## Target mean nearest-neighbour distance: candidates among crystals of space group C2/m that contain tungsten

The aim is to find, among 10 crystals of space group C2/m that contain tungsten, one with a mean nearest-neighbour distance of 2.728 Å to within 0.030 Å. Each candidate is calculated in turn with PET-MAD-S 1.6 in UPET.

The known mean atomic mass of all candidates is listed in the following table.

```
candidate  mean atomic mass (u)
HfW2SnSe8                108.05
TaW6                     183.43
TaWSi2Ge2                 94.37
WSn2O5                    62.66
ZrWSi4                    64.57
WGe2O5                    51.14
K2WO4                     46.58
TiW4                     156.65
HfW3N4                    98.25
WPb2O5                    84.78
```

In earlier results for crystals of space group C2/m that contain tungsten, the mean atomic mass and the mean nearest-neighbour distance mostly rose together, with a higher mean atomic mass matching a larger mean nearest-neighbour distance. This informs which candidate comes next.

1. The calculation for TaWSi2Ge2, the first candidate, yields a mean nearest-neighbour distance of 2.684 Å.
2. Since the value is below the target, we turn to HfW2SnSe8, with a higher mean atomic mass of 108.05 u. It returns 2.582 Å.
3. The result for HfW2SnSe8 moved away from the target, against the rule of thumb, so the mean atomic mass is not all that counts. The search continues. Since the value is below the target, we turn to TiW4, with a higher mean atomic mass of 156.65 u. It returns 2.725 Å.

This crystal falls within the tolerance and is therefore the match. The search took three runs.